This search examines 12 crystals that contain calcium for a shear modulus of 63.74 GPa, with a tolerance of 2.00 GPa. Each candidate is calculated individually with PET-OMat-S, using UPET. For each candidate, the volume per atom is available from earlier calculations. The values are as follows.

```
candidate,structure,volume per atom (Å³)
Ca6PbBiN2,Fm-3m,23.8
CaAg3Pt2,P6/mmm,19.9
CaMgAl8Co2,Cmmm,17.9
Ca3Ag3As2P,P-6,21.3
CaZn3Ga,I4mm,19.5
SrCa,R-3m,48.3
CaMnCo10,P6/mmm,13.2
CaAgPt4,Cmmm,19.6
CaMgB8,Pmn2_1,9.4
Ca2CoWO6,Fm-3m,12.4
Ca2Ga3Ag3,Pm,21.5
CaMg2Bi2,P-3m1,30.9
```

Since earlier results for crystals that contain calcium show a lower shear modulus mostly where the volume per atom is larger, the candidates are chosen with this in view.

The search begins with CaMgB8, which gives 120.90 GPa. Since the result is too high, the search moves to a larger volume per atom. The candidate CaMg2Bi2, whose volume per atom is 30.9 Å³, gives 20.29 GPa. The last two results, joined by a straight line, point to a volume per atom of about 21.6 Å³. Calculation for the nearest remaining candidate, Ca2Ga3Ag3 with 21.5 Å³, returns 20.56 GPa. Since the result is too low, the search moves to a smaller volume per atom. The candidate Ca2CoWO6, whose volume per atom is 12.4 Å³, gives 64.46 GPa. It is thus the crystal that was sought, and the search ends here.